Adjusting biaxial strain in the (11-20) plane to set the volume per atom of Al2BiP (P3m1)

The question was at which biaxial strain in the (11-20) plane the volume per atom of Al2BiP (P3m1) reached 26.5 Å³, within 0.1 Å³. It was answered with PBEsol calculations in VASP 6.6.1. Runs were available for 0, +0.8, +1.6 and +2.4 %, and only for these.

Starting at 0 %, the calculation returned 25.7 Å³.

It is known that stretching a crystal usually gives it more volume. With the value too low, +0.8 % was chosen next and gave 26.0 Å³.

A linear estimate from the last two runs put the target at about +2.13 %. The run was made at +2.4 %, the closest setting available, and gave 26.5 Å³.

This was within the tolerance, and the search ended after three runs.